# Selection of a crystal with a given effective electron mass from crystals that contain aluminium

The question is which of 10 crystals that contain aluminium has an effective electron mass of 1.19 mₑ, within 0.04 mₑ. The effective electron mass is calculated for one candidate at a time with SCAN in VASP.

For reference, band gap is listed below for all candidates, taken from calculations made earlier.

| candidate | structure | band gap (eV) |
|---|---|---|
| InAlSb2 | P3m1 | 0.55 |
| Al6Sb3As2P | P31m | 0.68 |
| GaAl3N4 | Cm | 4.09 |
| Al2GaInS6 | P-3m1 | 1.27 |
| Sc2AlInO6 | P-6m2 | 2.98 |
| ScAlO3 | I4/mcm | 3.21 |
| Al2CuAgTe4 | I-42m | 0.90 |
| Al2Ga2SbAs3 | Cmm2 | 0.64 |
| LaScAl2O6 | P-3m1 | 3.94 |
| AlIn4AsP4 | Imm2 | 1.13 |

Previous calculations on crystals that contain aluminium mostly show a larger effective electron mass for those with a larger band gap. The search was guided accordingly.

The search is started with LaScAl2O6. Its effective electron mass is found to be 2.12 mₑ. Since the value is too high, a smaller band gap is looked for. AlIn4AsP4 (1.13 eV) is chosen and gives 0.09 mₑ. The linear estimate from the last two results is a band gap of about 2.65 eV. The remaining candidate nearest to that is Sc2AlInO6, at 2.98 eV, and it gave 0.59 mₑ. Since the value is too low, a larger band gap is looked for. ScAlO3 (3.21 eV) is chosen and gives 1.17 mₑ. The target of 1.19 mₑ is met within the tolerance, so this crystal is the one that was looked for.